The target is a formation energy of −0.283 eV/atom, with a tolerance of 0.040 eV/atom, among 11 crystals that contain boron. Each candidate is calculated in turn with PET-MAD-S 1.6+D3(BJ) in UPET 0.3.1.

Listed below is the mean nearest-neighbour distance of the candidates, as found in earlier calculations.

| candidate | structure | mean nearest-neighbour distance (Å) |
|---|---|---|
| Al2BAsP2 | P3m1 | 2.22 |
| AlB7As8 | Imm2 | 1.97 |
| AlBPN | P3m1 | 1.77 |
| AlB3N4 | Amm2 | 1.60 |
| Al2B3As3P2 | Cm | 2.10 |
| AlB7N8 | Cmm2 | 1.47 |
| B6P | R-3m | 1.76 |
| GaBPN | P3m1 | 1.77 |
| Al2GaBN4 | I-42m | 1.72 |
| B2PN | Pmc2_1 | 1.70 |
| InBPN | P3m1 | 1.81 |

Among crystals that contain boron, a larger mean nearest-neighbour distance has mostly gone with a higher formation energy in earlier results, and the search uses this as a guide.

The first candidate is B6P, and its formation energy comes out as −0.338 eV/atom. Too low. The search turns to AlBPN, whose mean nearest-neighbour distance of 1.77 Å is larger, and finds −0.881 eV/atom. Contrary to the rule of thumb, AlBPN took the value further from the target. Clearly mean nearest-neighbour distance does not decide everything, and the search continues. With the result too low, AlB7As8 follows, having a larger mean nearest-neighbour distance of 1.97 Å. It gives 0.372 eV/atom. Following a straight line through the previous two results, a mean nearest-neighbour distance of about 1.87 Å should hit the target. The candidate nearest to that is InBPN (1.81 Å), giving −0.284 eV/atom. That makes it the crystal sought, and the search stops after four runs.